At which biaxial strain in the (111) plane does the density of Mo (bcc) reach 10.296 g/cm³, within 0.010 g/cm³? This is answered by calculations with r2SCAN-L in VASP 6.6.1. The possible settings for a run are limited to -2.25, -1.5, -0.75 and 0 %, so the answer has to be found among these values.

We begin at −0.75 %, which yields 10.165 g/cm³. So far the result is too low. It is known that stretching a crystal usually lowers its density. The search therefore continues with −2.25 %, and the calculation returns 10.300 g/cm³.

That is within the tolerance, and no further run is needed. Interpolation between the calculated points suggests that 10.296 g/cm³ is met exactly at about −2.206 %.